The search covers 11 crystals of three elements, and ends when a candidate with an elastic constant C11 of 96.1 GPa, within 10.0 GPa, is found. Each r2SCAN+rVV10 calculation is done in VASP 6.6.1.

The candidates and their mean nearest-neighbour distance, taken from earlier calculations, are shown below.

<table>
<tr><th>candidate</th><th>mean nearest-neighbour distance (Å)</th></tr>
<tr><td>GaIn3As4 (P-43m)</td><td>2.5343</td></tr>
<tr><td>Bi2Te2Se (R-3m)</td><td>3.0572</td></tr>
<tr><td>HfSiC2 (P-4m2)</td><td>1.9926</td></tr>
<tr><td>In4AsN3 (P-43m)</td><td>2.2521</td></tr>
<tr><td>GaIn3P4 (P-43m)</td><td>2.4444</td></tr>
<tr><td>GaIn3N4 (P-43m)</td><td>2.0419</td></tr>
<tr><td>Au4BrN (P-43m)</td><td>2.0698</td></tr>
<tr><td>TiSiC2 (P-4m2)</td><td>1.9388</td></tr>
<tr><td>LaRh3B (Pm-3m)</td><td>2.3016</td></tr>
<tr><td>Al4Se3S (P3m1)</td><td>2.4120</td></tr>
<tr><td>GaIn3Sb4 (P-43m)</td><td>2.7321</td></tr>
</table>

In earlier results for crystals of three elements, those with a larger mean nearest-neighbour distance have mostly had a lower elastic constant C11. This trend, which holds for crystals of three elements, is used to guide the choice.

The first calculation, for TiSiC2, gives an elastic constant C11 of 378.6 GPa.

This is too high, so a crystal with a larger mean nearest-neighbour distance is tried next: GaIn3Sb4, whose mean nearest-neighbour distance is 2.7321 Å. It gives 68.5 GPa.

A linear estimate from the last two results points to a mean nearest-neighbour distance of roughly 2.6615 Å. The closest remaining candidate is GaIn3As4, at 2.5343 Å, which gives 92.4 GPa.

GaIn3As4 meets the target with 92.4 GPa, after three runs.